Task: find, among 10 crystals that contain gallium, a crystal whose band gap is 0.367 eV (tolerance 0.060 eV). Method: PW91, program: Elk, one candidate per run. Before these calculations, the structures were relaxed with PBE. For each candidate, the mean atomic mass is already available:

| candidate | mean atomic mass (u) |
|---|---|
| Ga2AsP (P-4m2) | 61.34 |
| GaCuSi (half-Heusler) | 53.78 |
| GaAlP2 (P-4m2) | 39.66 |
| Ga2BiAs (P-4m2) | 105.84 |
| GaInSbAs (R3m) | 95.31 |
| Al2GaSb3 (P3m1) | 81.49 |
| GaAuSi (half-Heusler) | 98.26 |
| GaAlP2 (P3m1) | 39.66 |
| GaCuS2 (R3m) | 49.35 |
| GaN (rock salt) | 41.87 |

Among crystals that contain gallium, a higher mean atomic mass has mostly gone with a smaller band gap in earlier results. The search uses this as a guide. For Ga2BiAs, the first candidate, the calculated band gap is 0.000 eV. The value is below the target. The next candidate, GaAuSi, has a lower mean atomic mass of 98.26 u and yields 0.000 eV. Since the value is below the target, we move to a lower mean atomic mass and take Al2GaSb3, whose mean atomic mass is 81.49 u. The result is 0.338 eV. The result is within the tolerance, so this is the crystal that was looked for.